Using mBJ as run in VASP 6.6.1, calculations are performed for SnS (Cmcm) at several values of the biaxial strain in the (010) plane until its band gap lies within 0.04 eV of 0.47 eV. Structural relaxation had been carried out with r2SCAN before the properties were calculated. Only the settings -2, -1, 0, +1 and +2 % are available for the runs.

The first calculation, at 0 %, gives 0.69 eV.

This is too high, and a single run does not show which way the setting should move, so a second run is made at +2 %. It gives 1.11 eV.

A linear estimate from the last two points puts the target at roughly -1.0 %. The next run is therefore made at -1 %, the nearest available setting, and gives 0.48 eV.

This is within the tolerance, and the search ends here after three runs.